## Search among crystals that contain aluminium for a given minimum direct gap

Which of 15 crystals that contain aluminium has a minimum direct gap of 0.418 eV, within 0.080 eV? We calculate the minimum direct gap for one candidate at a time with WC in Elk. Before these calculations, all structures had been relaxed with PBE. Each candidate's mean atomic mass is already known. It is listed below.

```json
[
  {"candidate": "GaAlSb2 (P-4m2)", "mean atomic mass (u)": 85.1},
  {"candidate": "AlGaCu2O4 (P-3m1)", "mean atomic mass (u)": 36.0},
  {"candidate": "AlB3P4 (P-43m)", "mean atomic mass (u)": 22.9},
  {"candidate": "AlP (wurtzite)", "mean atomic mass (u)": 29.0},
  {"candidate": "AlInAs2 (P-4m2)", "mean atomic mass (u)": 72.9},
  {"candidate": "Sc3AlN4 (Cmmm)", "mean atomic mass (u)": 27.2},
  {"candidate": "AlH3 (R-3c)", "mean atomic mass (u)": 7.5},
  {"candidate": "AlAs (wurtzite)", "mean atomic mass (u)": 51.0},
  {"candidate": "Al2CS (R3m)", "mean atomic mass (u)": 24.5},
  {"candidate": "Al2GaAs2P (P3m1)", "mean atomic mass (u)": 50.8},
  {"candidate": "Al3As2P (I-4m2)", "mean atomic mass (u)": 43.6},
  {"candidate": "AlAs (zinc blende)", "mean atomic mass (u)": 51.0},
  {"candidate": "Al3SbAsP (P3m1)", "mean atomic mass (u)": 51.4},
  {"candidate": "Al3InP4 (Amm2)", "mean atomic mass (u)": 40.0},
  {"candidate": "GaAlAs2 (P-4m2)", "mean atomic mass (u)": 61.6}
]
```

Among crystals that contain aluminium, a higher mean atomic mass mostly goes with a smaller minimum direct gap. Earlier results show this, and the search uses it.

Candidate 1 is AlH3, with a result of 2.166 eV. The result is above the target. Next is GaAlAs2, whose mean atomic mass is higher, at 61.6 u. It gives 0.738 eV. A straight line through the last two results puts the target at a mean atomic mass of about 73.7 u. Among those left, AlInAs2 comes nearest (72.9 u). It gives 0.379 eV. This is the crystal the search looked for.